From a set of 9 films with (010) faces, a crystal with an ionisation energy of 5.106 eV, allowing a deviation of 0.080 eV, is to be found. Each candidate is calculated individually in GPAW at the PBEsol+D3 level. Prior to these calculations, all structures were relaxed with PBE. Below, each candidate is listed with its band gap from earlier calculations.

| candidate | crystal structure | film | band gap (eV) |
|---|---|---|---|
| Zn3CdHg2Se6(010) | Cm | 6.3 Å | 1.28 |
| Ga2Te3(010) | Cc | 19.3 Å | 0.57 |
| CaMgC4(010) | Cm | 3.7 Å | 3.15 |
| SnSiO4(010) | Cmmm | 13.0 Å | 1.38 |
| LiBC5(010) | Amm2 | 7.6 Å | 0.60 |
| Sb4Te3Se3(010) | C2/m | 6.2 Å | 0.20 |
| GaIn2AsP2(010) | Imm2 | 8.3 Å | 0.92 |
| GaIn4As5(010) | Imm2 | 10.8 Å | 0.60 |
| AlGa3As2P2(010) | Cm | 6.0 Å | 0.39 |

Earlier results for films with (010) faces show that those with a larger band gap mostly have a higher ionisation energy. This is used to guide the choice of candidates.

As the first candidate, Sb4Te3Se3(010) is calculated, and its ionisation energy comes out as 4.663 eV.

A larger band gap is sought in the next candidate because the last result lies below the target. This leads to LiBC5(010), with 0.60 eV, which gives 5.109 eV.

The target is thereby met within the tolerance, and this crystal is taken as the one looked for.